Target: a change in volume per atom of 1.300 %, within 0.090 %, among 10 cadmium-doped crystals. Candidates were calculated one by one with PET-OMAD-S in UPET. The table gives the distance to the site's neighbours of each candidate, taken from earlier calculations.

| candidate | crystal structure | defect | mean distance to neighbours (Å) |
|---|---|---|---|
| Mg5In | P-62m | Cd-doped, cell of 36 atoms | 3.13 |
| Al5Ag | C2/m | Cd-doped, cell of 36 atoms | 2.89 |
| AgAuPd2 | P2/m | Cd-doped, cell of 32 atoms | 2.83 |
| NaPd3O4 | Pm-3n | Cd-doped, cell of 32 atoms | 2.41 |
| Li2CuP | P6_3/mmc | Cd-doped, cell of 32 atoms | 2.72 |
| Ag2F | CdI2 type | Cd-doped, cell of 27 atoms | 2.31 |
| Al5Mo | P6_322 | Cd-doped, cell of 36 atoms | 2.83 |
| LuInAu2 | Heusler | Cd-doped, cell of 32 atoms | 2.94 |
| AlGa2PN2 | P3m1 | Cd-doped, cell of 36 atoms | 2.29 |
| Ta2Ga3 | P4/m | Cd-doped, cell of 30 atoms | 2.87 |

Among earlier results for cadmium-doped crystals, those with a larger distance to the site's neighbours mostly have a smaller change in volume per atom, which guides the choice here.

The search starts with Cd-doped AlGa2PN2, giving 1.925 %. Above the target, hence a larger distance to the site's neighbours: Cd-doped NaPd3O4, with 2.41 Å, gives 1.333 %. So this is the one, and the search is complete after two runs.